Our task is to find the biaxial strain in the (001) plane at which La2MgTiO6 (P2_1/c) has a minimum direct gap of 3.33 eV, within 0.01 eV. We shall do this by running PBE calculations in CP2K. Runs are possible at -3, -1.5, 0, +1.5 and +3 %, and at no other settings in between or beyond these.

Our first calculation is at 0 %. The result is 3.28 eV. That is too low, and a single run cannot tell us which way to go, so we make a second run at +1.5 %. It gives 3.21 eV. A linear estimate from the last two runs points to about -1.1 %. The nearest setting we can use is -1.5 %, and it gives 3.33 eV. This is near enough to 3.33 eV, so we stop after three runs.